Finding the pressure that gives GeC (P3m1) the wanted lattice parameter c

The goal is a lattice parameter c of 13.0135 Å for GeC (P3m1), within 0.0200 Å. We vary the pressure and calculate each setting with r2SCAN in VASP 6.6.1. The workflow accepts only 0, 5, 10 and 20 GPa as settings, so the answer has to come from this list.

We begin with 0 GPa, which gives 13.2227 Å.
The current value is too high. Physics tells us that pressure usually shortens the lattice parameters. On that basis we pick 10 GPa next and get 13.0134 Å.
That is within the tolerance, so no further runs are needed.